Searching crystals that contain fluorine for a target effective hole mass

Which of 9 crystals that contain fluorine has an effective hole mass of 0.623 mₑ, within 0.090 mₑ? Effective hole mass is calculated one candidate at a time with PW91 in SIESTA 5.4.2. Band gap for each candidate, from earlier calculations:

| candidate | band gap (eV) |
|---|---|
| Cs2CaHgF6 (Fm-3m) | 3.71 |
| Ba2GePbF12 (C2/m) | 2.59 |
| Cs3Cd2PbF9 (P-3m1) | 3.28 |
| ScH2F (P4/mmm) | 2.22 |
| Rb2HgF4 (I4/mmm) | 2.24 |
| Cs3CdPb2F9 (P-3m1) | 3.81 |
| NaF (CsCl type) | 5.79 |
| MgF2 (rutile) | 6.60 |
| LiZnAlF6 (P312) | 5.82 |

The choice is guided by earlier results for crystals that contain fluorine: where the band gap is larger, the effective hole mass is mostly larger.

1. Beginning with Cs2CaHgF6, the result is 1.642 mₑ.
2. The result is too high, so ScH2F follows, its band gap smaller at 2.22 eV. Result 0.657 mₑ.

This crystal meets the target of 0.623 mₑ within tolerance. Search ends.